At which biaxial strain in the (0001) plane does the in-plane stress of GaInSbP (P3m1) come to 1.7 GPa, within 0.2 GPa? This is answered with calculations using PET-MAD-S 1.6 in UPET. At settings other than -2, -1, +1 and +2 %, no runs could be done.

The first run, at −2 %, gives −1.9 GPa. Up to this point the value was too low. It is known that more stretching needs more tensile stress, so the search moved to −1 % and obtained −0.9 GPa. A straight line through the last two runs reaches the target at about +1.6 %. The nearest available setting is +2 %, which gives 1.8 GPa. This is within the tolerance, so the search ended after three runs.